The aim here is to find the strain along [001] under uniaxial stress at which the transverse strain of Co7Cu (C2/m) comes to -0.36 %, within 0.04 %. Each step is a MACE-MPA-0 calculation run in MACE 0.3.16. Since calculations could be done at -1, -0.5, +0.5 and +1 % only, the question must be answered among these values.

We begin at -1 % and obtain 0.39 %.

+0.5 % is the next choice: the value is too high, and a crystal that is stretched in one direction usually shrinks across it. It yields -0.18 %.

From a straight line through the two latest points, the target should lie at roughly +0.97 %. A run at +1 %, the nearest setting to this, yields -0.36 %.

This lies within the tolerance, so -0.36 % counts as reached after three runs in total.